## A search over crystals of three elements for a given band gap

The task is to find, among 12 crystals of three elements, a crystal with a band gap of 4.01 eV, within 0.20 eV. Candidates are calculated one after another with HSE06@PBE in GPAW. Before the present calculations, all structures were relaxed with r2SCAN.

The candidates and their known mean atomic mass are as follows.

```
candidate  structure  mean atomic mass (u)
SnSiO4       P-42_1m                  35.1
InHO2         Pmn2_1                  37.0
MgGeN2          P3m1                  31.2
ZnCdSe2        P-4m2                  83.9
Cs2Pt3Se4       Fmmm                 129.7
Sr4As2O       I4/mmm                  73.8
Ge3SnO8           P2                  38.7
MgCdO2          R-3m                  42.2
BaHfS3          Pnma                  82.4
Sr2SnS4         Ama2                  60.3
CaZnF4        I4_1/a                  30.2
AlPO4           P2_1                  20.3
```

Among crystals of three elements, a higher mean atomic mass has mostly been found together with a smaller band gap in earlier results. The search makes use of this.

1. For InHO2, taken first, the result is 3.48 eV.
2. Since the value lies below the target, CaZnF4 follows, with its lower mean atomic mass of 30.2 u. It yields 7.73 eV.
3. From the last two results, a linear estimate places the target near a mean atomic mass of 36.2 u. SnSiO4, with 35.1 u, is the nearest candidate left and gives 4.02 eV.

With this value the target of 4.01 eV is met within the tolerance, and this crystal is taken as the one sought.